This search looks for the pressure at which BaZnSe2 (P3m1) has a lattice parameter c of 7.936 Å, within 0.001 Å. Each run uses PBE in VASP. Runs are available only at 0, 0.5, 1, 1.5 and 2 GPa.

Starting at 0 GPa, the calculation gives 7.947 Å.

So far the result is too high. Because pressure usually shortens the lattice parameters, the search moved to 1 GPa. That run gave 7.938 Å.

The step went the right way. It did not reach the target, so 1.5 GPa is next. It gives 7.932 Å.

The settings 1 GPa and 1.5 GPa are neighbours. The target of 7.936 Å lies between their results. Neither result is within the tolerance. The closer one is 1 GPa, with 7.938 Å. A straight line between the two results reaches the target at about 1.17 GPa.